Among 12 crystals of space group Pmmm, find one with a mean nearest-neighbour distance of 3.04 Å (tolerance 0.03 Å). Calculations: PET-MAD-S 1.6 in UPET 0.3.1, one candidate per run. The table gives the mean atomic mass, known beforehand for all candidates.

```
candidate    mean atomic mass (u)
TiTa2NbAl12                  51.7
Pb4Se3S                     137.2
Ta2AlCu                     113.1
Ti6Nb2Si7Ge                  46.4
GeSn3O8                      46.4
MgAl3B8                      16.0
Zn2GaInNi4                   68.8
Ti4CN3                       30.7
Y3Sc4GaN8                    39.3
HfTeHF                       81.5
ScTaH2                       57.0
HfTi3Si4                     54.3
```

Among crystals of space group Pmmm, those with a higher mean atomic mass have mostly had a larger mean nearest-neighbour distance in earlier results. That guides which candidate to try.

Starting with Zn2GaInNi4: 2.50 Å. Fell short. Next, Ta2AlCu, whose mean atomic mass is higher at 113.1 u, gives 2.74 Å. As the value fell short of the target, Pb4Se3S, whose mean atomic mass is higher at 137.2 u, was calculated next and gave 3.05 Å. It matches 3.04 Å, which ends the search after three runs.